Aim: among 15 point defects in crystals that contain indium, find one with a change in volume per atom of 0.86 %, within 0.10 %. Candidates are calculated one by one with PBE+D3(BJ) in GPAW. Known distance to the site's neighbours per candidate, taken from previous calculations:

| candidate | crystal structure | defect | mean distance to neighbours (Å) |
|---|---|---|---|
| Ga2In6Se5S3 | Pm | 20% Br | 2.81 |
| Ga3InTe2S2 | P3m1 | I-doped, cell of 32 atoms | 2.79 |
| GaInTeSe | R3m | 25% Hg, −2.4% biaxial strain in the (0001) plane | 2.66 |
| InSe | P6_3/mmc | As-doped, cell of 32 atoms | 2.60 |
| Ga2In2Se3S | P3m1 | Br-doped, cell of 32 atoms | 2.78 |
| GaIn3Se4 | Pm | 16.7% Sn | 2.73 |
| GaIn3Se3S | P3m1 | 16.7% Sn, −2% biaxial strain in the (0001) plane | 2.81 |
| GaInS2 | R3m | Pb-doped, cell of 28 atoms | 3.00 |
| GaInSe2 | P6_3mc | Ge-doped, −1.5% biaxial strain in the (0001) plane, cell of 32 atoms | 2.59 |
| In4TeSe2S | P3m1 | 12.5% P | 2.52 |
| In2SeS | P-6m2 | Ge-doped, cell of 32 atoms | 2.60 |
| In8Te3Se3S2 | P3m1 | 12.5% Si | 2.52 |
| GaInSeS | P-6m2 | Hg-doped, cell of 32 atoms | 2.71 |
| GaIn3TeSe3 | P3m1 | Br-doped, cell of 32 atoms | 2.88 |
| Ga3InSe3S | P3m1 | Cl-doped, cell of 32 atoms | 2.61 |

Earlier results for point defects in crystals that contain indium show that a larger distance to the site's neighbours mostly goes with a larger change in volume per atom. This guides the choice of the next candidate.

First candidate: Hg-doped GaInSeS, with a change in volume per atom of -1.13 %. A larger distance to the site's neighbours should raise the result. Candidate Br-doped GaIn3TeSe3 (2.88 Å) gives 0.82 %. That matches the target within tolerance. The search ends with this crystal.